Target ionisation energy among films with (110) faces

Here I try to find, out of 14 films with (110) faces, one whose ionisation energy is 4.59 eV within 0.10 eV. Each candidate is calculated separately with PBE in SIESTA. From earlier calculations, I already have the mean nearest-neighbour distance for every candidate:

| candidate | crystal structure | film | mean nearest-neighbour distance (Å) |
|---|---|---|---|
| HfSnS4(110) | – | 8 Å, S at the surface | 2.48 |
| Cs2SiF6(110) | Fm-3m | 6.3 Å | 2.02 |
| Na2Se(110) | antifluorite | 4.8 Å | 2.86 |
| BaWO4(110) | I4_1/amd | 11.3 Å | 1.95 |
| HfSnO4(110) | C2/m | 11.3 Å | 2.04 |
| KF(110) | – | 11 Å, K at the surface | 2.61 |
| GaSb(110) | – | 13 Å, Sb at the surface | 2.69 |
| ZrO2(110) | I4_1/amd | 5.6 Å | 1.98 |
| CaS(110) | rock salt | 10.0 Å | 2.79 |
| HfSiO4(110) | F-43m | 5.8 Å | 1.70 |
| SrF2(110) | fluorite | 10.2 Å | 2.48 |
| In2Si2O7(110) | C2/m | 15.7 Å | 1.75 |
| Nb2O5(110) | C2/m | 3.7 Å | 1.86 |
| TiSnSe4(110) | Imma | 5.3 Å | 2.53 |

I chose candidates with this in mind: among films with (110) faces, earlier results show that the ionisation energy is mostly lower where the mean nearest-neighbour distance is larger. Starting with Na2Se(110), I obtain an ionisation energy of 4.13 eV. To bring the value up, I pick GaSb(110), with a smaller mean nearest-neighbour distance (2.69 Å), and get 4.33 eV. Too low, so next comes KF(110) with a smaller mean nearest-neighbour distance of 2.61 Å, giving 5.20 eV. The search ends here with no match. Judging by what I have computed and by the rule I followed, the mean nearest-neighbour distance should lie between 2.61 Å and 2.69 Å. Among the candidates I have not yet tried, none lies there. Of all the crystals I did compute, GaSb(110) came closest, with 4.33 eV.